At which biaxial strain in the (0001) plane does the density of Sc3InO6 (R3) reach 4.725 g/cm³, within 0.010 g/cm³? I answer this with PBE calculations in VASP. Available settings: -2, -1, 0, +1 and +2 %. Calculations at other settings are not possible.

Run one, at 0 %: 4.670 g/cm³. Result so far: too low. It is known that stretching a crystal usually lowers its density, which points to -1 %. That run gives 4.720 g/cm³. That is within the tolerance, so the search ends here.